We searched for the pressure that brings the density of ZnHgTeS (R3m) to 7.28 g/cm³ within 0.04 g/cm³, calculating each setting with r2SCAN in GPAW. The available runs are restricted to 0, 2, 4, 6 and 8 GPa, and intermediate settings were not computed.

We started at 0 GPa, which gives 6.52 g/cm³. So far the result is too low. Because pressure raises the density, the search continued with 4 GPa and obtained 6.95 g/cm³. By a linear estimate from the last two results the target lies near 7.1 GPa, so the next run was at 8 GPa, the closest available, giving 7.30 g/cm³. This is within the tolerance, which ends the search after three runs.